Finding the pressure that gives YCuO2 (P6_3/mmc) a target band gap

At which pressure does the band gap of YCuO2 (P6_3/mmc) reach 2.692 eV, within 0.020 eV? We answer this with PBE calculations in VASP 6.6.1. Keep in mind that runs are possible only at 0, 3, 6 and 9 GPa.

We begin with 0 GPa, which gives 2.644 eV. The first run used a setting at one end of the range, and its value came out too low. That leaves only settings on one side, so the next run uses 6 GPa, which gives 2.800 eV. A straight line through the last two runs reaches the target at about 1.8 GPa. The nearest setting available is 3 GPa, and it gives 2.726 eV. Here the search ends without a match. The results for 0 GPa and 3 GPa lie on either side of 2.692 eV, and both are outside the tolerance. The better of the two is 3 GPa, at 2.726 eV. Linear interpolation puts the target at about 1.8 GPa.

For reference, all of these runs are collected here in the order they were carried out.

| pressure (GPa) | band gap (eV) |
|---|---|
| 0 | 2.644 |
| 6 | 2.800 |
| 3 | 2.726 |